## Tuning the mean nearest-neighbour distance of Rb5PI2 (P4/mmm) by pressure

This search looks for the pressure that gives Rb5PI2 (P4/mmm) a mean nearest-neighbour distance of 3.3987 Å, within 0.0070 Å. All runs use PBE+D3(BJ) in GPAW. The choice is limited to 0, 0.5, 1 and 2 GPa. Runs at other settings are not possible.

First setting 0 GPa. The value comes out as 3.5425 Å. The result is too high. From physics, pressure usually brings the atoms closer together. That points to 0.5 GPa as the next setting. 0.5 GPa gives 3.4940 Å. The last two points on a straight line give about 1.48 GPa for the target. The run goes to 1 GPa, the nearest option, and gives 3.4555 Å. A straight line through the last two runs reaches the target at about 1.74 GPa. The nearest available setting is 2 GPa. It gives 3.3970 Å. The target was 3.3987 Å. This result is within the tolerance. No further runs are needed.

The table below gives every run described above, in order.

| pressure (GPa) | mean nearest-neighbour distance (Å) |
|---|---|
| 0 | 3.5425 |
| 0.5 | 3.4940 |
| 1 | 3.4555 |
| 2 | 3.3970 |